Selecting one of the crystals that contain fluorine by its minimum direct gap

Among 10 crystals that contain fluorine, I looked for one with a minimum direct gap of 4.46 eV within 0.20 eV, calculating the minimum direct gap with HSE06@PBE in GPAW 26.7.0 for one candidate at a time. The structures used here had been relaxed with PBE+D3(BJ) in advance.

The mean atomic mass of each candidate is already known and is listed in the table below.

```json
[
  {"candidate": "BaSnF4", "structure": "P4/nmm", "mean atomic mass (u)": 55.34},
  {"candidate": "SeF4", "structure": "P2_12_12_1", "mean atomic mass (u)": 30.99},
  {"candidate": "CaGeF4", "structure": "P4/nmm", "mean atomic mass (u)": 31.45},
  {"candidate": "Na4SrS2F2", "structure": "P4/mmm", "mean atomic mass (u)": 31.30},
  {"candidate": "TaF5", "structure": "I4/m", "mean atomic mass (u)": 45.99},
  {"candidate": "CaClF", "structure": "P3m1", "mean atomic mass (u)": 31.51},
  {"candidate": "HgIF", "structure": "P-4m2", "mean atomic mass (u)": 115.50},
  {"candidate": "CaCdF4", "structure": "P4/nmm", "mean atomic mass (u)": 38.08},
  {"candidate": "H3OF", "structure": "Pnma", "mean atomic mass (u)": 7.60},
  {"candidate": "AsH4F", "structure": "Cmc2_1", "mean atomic mass (u)": 16.33}
]
```

The choice of candidates was guided by earlier results for crystals that contain fluorine, in which a higher mean atomic mass was mostly accompanied by a smaller minimum direct gap. The first candidate was CaClF, for which I obtained a minimum direct gap of 6.74 eV. That is too high. Moving to a higher mean atomic mass, I calculated BaSnF4, whose mean atomic mass is 55.34 u, and found 4.50 eV. This crystal is therefore the one I was looking for.